# Finding the pressure that gives MgS (rock salt) a set longitudinal speed of sound

We look for the pressure that brings the longitudinal speed of sound of MgS (rock salt) to 8.019 km/s, to within 0.060 km/s, with PBEsol calculations run in VASP. Only 0, 5, 10 and 15 GPa are available as settings for the runs.

Starting point: 0 GPa, giving 7.523 km/s.

An extreme setting was tried first. Its result falls short of the target, which leaves settings on one side only. Next: 10 GPa, with 8.458 km/s.

From a straight line through the last two points, the target lies at about 5.3 GPa. At 5 GPa, the nearest available setting, the run gives 8.044 km/s.

The result is close enough to 8.019 km/s, and the search ends here.

Below are the runs described above, in order of execution.

| pressure (GPa) | longitudinal speed of sound (km/s) |
|---|---|
| 0 | 7.523 |
| 10 | 8.458 |
| 5 | 8.044 |